At which biaxial strain in the (111) plane does the minimum direct gap of AlAs (zinc blende) reach 2.39 eV within 0.04 eV? Determined by calculations with r2SCAN in VASP. Only the settings -0.8, 0, +0.8 and +1.6 % are available for runs.

At +0.8 % the value is 2.46 eV. Too high. One run does not show which way to go, so a second run at 0 %: 2.64 eV. Going the other way, to +1.6 %, gives 2.28 eV. Between +0.8 % and +1.6 % the result passes 2.39 eV, but neither setting is close enough. Best available: +0.8 %, 2.46 eV. Estimated crossing by linear interpolation: about +1.11 %.